For VWSe2N2 (P4/mmm), the biaxial strain in the (001) plane is sought at which its mean nearest-neighbour distance comes to 2.221 Å, within 0.003 Å, by means of PBE+D3(BJ) calculations performed with VASP 6.6.1. Calculations are available only at -3, -1.5, 0, +1.5 and +3 %, so the answer can be given only in terms of these settings.

The first run, at 0 %, gives 2.208 Å.
The value obtained so far is too low, and since stretching a crystal usually moves its atoms apart, the next run was placed at +1.5 %, which gave 2.222 Å.
No further calculation is required, as this result already lies within the tolerance.
Between the runs already made, the value of exactly 2.221 Å would be reached at roughly +1.39 %, according to an interpolation.